Using the unnamed code with PBEsol, we search for the share of Hf replaced by Zr that brings the density of states near the Fermi level of Hf3AlN (Cmcm) to 0.58 states/eV per atom within 0.01 states/eV per atom. The accessible settings are restricted to 0, 33.3, 66.7, 83.3 and 100 %.

Starting at 83.3 % gives 0.60 states/eV per atom. Since the result is too high and a single run fixes no direction, 100 % is tried next and gives 0.62 states/eV per atom. Linear estimation puts the target at about 67 %. The nearest setting available is 66.7 %, giving 0.58 states/eV per atom. This is within tolerance, and the search ends.

All runs described above are listed below in the order performed.

| share replaced (%) | DOS within 0.4 eV of the Fermi level (states/eV per atom) |
|---|---|
| 83.3 | 0.60 |
| 100 | 0.62 |
| 66.7 | 0.58 |